### The lattice parameter a of NiCuIr (P3m1) and the share of Ni replaced by Pt needed to hit the target

To see where the lattice parameter a of NiCuIr (P3m1) comes to 2.671 Å within 0.004 Å, I varied the share of Ni replaced by Pt and calculated each case with PBE in VASP 6.6.1. Any run I do has to be at one of 0, 33.3, 66.7 and 100 %, as no other settings are possible.

My first run, at 66.7 %, gave 2.700 Å. Since the value was too high and one run says nothing about the direction, I checked 100 % too and found 2.730 Å.

Following a straight line through the last two results, I expected the target near 35 %. So I tried 33.3 %, the nearest setting, and got 2.671 Å. That falls within the tolerance, so I did not need further runs. It took three runs in all.